Which of 12 crystals that contain bismuth has a minimum direct gap of 2.57 eV, within 0.10 eV? We calculated the minimum direct gap for one candidate at a time with GLLB-SC in GPAW. All structures were relaxed with PBEsol before these calculations. Known values of the mean atomic mass for the candidates are as follows.

| candidate | mean atomic mass (u) |
|---|---|
| K3Bi (Fm-3m) | 81.6 |
| ScBiO3 (P4mm) | 60.4 |
| TlBiCl4 (Cmmm) | 92.5 |
| ScGaBi2O6 (R3) | 62.9 |
| Ba2TaBiS6 (Fm-3m) | 85.7 |
| Bi2SO2 (I4/mmm) | 96.4 |
| ScAl2BiO6 (I-42m) | 40.4 |
| Rb2TlBiCl6 (Fm-3m) | 79.7 |
| BiSbTe2S (Pm) | 123.6 |
| TlBiI4 (Cmmm) | 153.5 |
| TlBiBr4 (Cmmm) | 122.2 |
| BiO2 (C2/c) | 80.3 |

Among earlier results for crystals that contain bismuth, those with a higher mean atomic mass mostly have a smaller minimum direct gap, which guides the choice here.

Starting with TlBiI4, we obtain 1.89 eV.

Below the target, hence a lower mean atomic mass: BiSbTe2S, with 123.6 u, gives 0.66 eV.

BiSbTe2S does not follow the rule of thumb: its result lies further from the target, so the mean atomic mass alone is not enough. We continued. Since the value falls short, we chose Rb2TlBiCl6, with a lower mean atomic mass of 79.7 u, and obtained 3.14 eV.

From the last two runs, a linear estimate points to a mean atomic mass of about 89.8 u. TlBiCl4, with 92.5 u, is closest among the rest and yields 3.21 eV.

The rule of thumb fails for TlBiCl4, whose result moved away from the target. Clearly the mean atomic mass is not the whole story, and the search continues. With the result too high, Bi2SO2 follows, having a higher mean atomic mass of 96.4 u. It gives 2.61 eV.

This crystal matches the target of 2.57 eV, and the search stops.